# Searching crystals of space group Pm that contain silicon for a given density

Which of 12 crystals of space group Pm that contain silicon has a density of 6.4 g/cm³, within 0.3 g/cm³? I calculate the density with PET-MAD-S 1.6 in UPET, one candidate at a time. For every candidate I already know the mean atomic mass, as the following table shows.

| candidate | mean atomic mass (u) |
|---|---|
| Zr2HfTiSi4 | 65.1 |
| Ni2PtRuSi4 | 65.7 |
| PdPtSiGe | 100.6 |
| HfNb3Si2Ge2 | 82.3 |
| Si4Ge3C | 42.8 |
| HfTi2WSi4 | 71.3 |
| TaNbW2Si6Ge2 | 79.6 |
| HfNb3Si4 | 71.2 |
| Hf3Pt4Si | 168.0 |
| TiPt3Si3Ge | 98.7 |
| Hf2Ti2Si3Ge | 76.2 |
| Si5GeN8 | 23.2 |

Earlier results on crystals of space group Pm that contain silicon link a higher mean atomic mass to a higher density in most cases, and I rely on that when picking candidates.

I begin the search with TiPt3Si3Ge and obtain a density of 10.5 g/cm³.

To bring the value down, I go to a crystal with a lower mean atomic mass: Si4Ge3C (42.8 u). It gives 3.9 g/cm³.

A straight line through the last two results puts the target at a mean atomic mass of about 64.0 u. Of the crystals left, Zr2HfTiSi4 comes nearest, with 65.1 u, and it gives 6.4 g/cm³.

With this crystal I have found the one with 6.4 g/cm³, after three runs in all.